The question here is at which pressure the isotopically pure lattice thermal conductivity at 300 K of AlN (wurtzite) comes to 356.1 W/(m K), to within 3.0 W/(m K). Calculations with PBEsol in GPAW are used to find it. Only the following settings can be computed: 0, 1.5, 3, 4.5 and 6 GPa.

We begin at 0 GPa, which gives 314.3 W/(m K). Since the first run sat at an extreme setting and gave too low a value, only one direction is left to search. The next run used 3 GPa. It gave 342.9 W/(m K). Fitting a straight line to the last two points, we expect the target at roughly 4.4 GPa. The closest available choice, 4.5 GPa, yields 356.1 W/(m K). Since this falls within the tolerance, the search ends after three runs.